The question is which biaxial strain in the (0001) plane brings the minimum direct gap of GaP (wurtzite) to 2.20 eV, within 0.01 eV. Calculations with G0W0@PBE in VASP 6.6.1 answer it. Structure relaxation used a different method: PBE. The available settings are -1.5, -1, -0.5 and 0 %. No others can be run.

Starting at −1.5 % yields 2.29 eV. The first setting lay at the edge of the range. The resulting value was too high. The search could only continue in one direction. It continued with −0.5 %. The value there is 2.11 eV. A straight line through the last two results points to roughly −1.00 %. The next run uses −1 %, the nearest setting. It yields 2.20 eV. The result lies within the tolerance. No further runs are needed.